**Search over strain along [1-100] under uniaxial stress for a chosen volume per atom in MgCdSn2O6 (R3)**

The aim is to find the strain along [1-100] under uniaxial stress at which the volume per atom of MgCdSn2O6 (R3) reaches 12.462 Å³, to within 0.007 Å³. The volume per atom is calculated with MACE-MPA-0 in MACE. Calculations are available only at the following settings: -1, 0, +1 and +2 %.

At +1 %, the first run yields 12.553 Å³.

It is known that stretching a crystal usually gives it more volume. With the current value too high, the next run therefore uses 0 % and returns 12.509 Å³.

A linear estimate from the last two runs puts the target at about -1.1 %. The closest setting available is -1 %, and it gives 12.466 Å³.

This value is acceptable, being within the tolerance, and the search concludes with three runs in all.